Among 12 crystals that contain platinum, one with a Sommerfeld coefficient of 5.72 mJ/(K²·mol of atoms) ± 0.50 mJ/(K²·mol of atoms) is to be found. PBEsol+DMFT calculations in w2dynamics are made for one candidate at a time. The calculations were done on structures that had previously been relaxed with PBEsol. DMFT describes the paramagnet at 600 K.

From earlier calculations, the following values of quasiparticle mass enhancement are available for the candidates:

| candidate | structure | mass enhancement |
|---|---|---|
| Co4Pt5 | I4/mmm | 2.48 |
| Cr3Pt2W3 | R32 | 1.57 |
| CoPdPtRu | Pmmm | 1.89 |
| PtRu | P4/mmm | 1.19 |
| TaAlCoPt | P4mm | 1.30 |
| Co3Ni4Pt | P2/m | 2.53 |
| PdPtSe4 | P2_1/c | 1.03 |
| NiPt2Sn | P4/mmm | 1.48 |
| Ni2CuPt12 | I4/m | 1.22 |
| Mn3Pt | Cu3Au type | 3.08 |
| CoCu3Pt4O8 | R-3m | 2.13 |
| Co8Pt | I4/mmm | 2.17 |

For crystals that contain platinum, earlier results indicate that the Sommerfeld coefficient is mostly larger when the quasiparticle mass enhancement is larger. This trend was applied when selecting candidates. Co8Pt is calculated first, and its Sommerfeld coefficient comes out as 12.60 mJ/(K²·mol of atoms). The value lies above the target, and a candidate with a smaller quasiparticle mass enhancement is taken: NiPt2Sn (1.48), which gives 1.02 mJ/(K²·mol of atoms). Fitting a straight line to the last two results gives a quasiparticle mass enhancement of about 1.76. So CoPdPtRu is next, at 1.89. Its result is 8.99 mJ/(K²·mol of atoms). The linear estimate from the last two results is a quasiparticle mass enhancement of about 1.72. The remaining candidate nearest to that is Cr3Pt2W3, at 1.57, and it gave 5.41 mJ/(K²·mol of atoms). Since the result lies within the tolerance of the target, the search among the crystals is ended here, after four runs.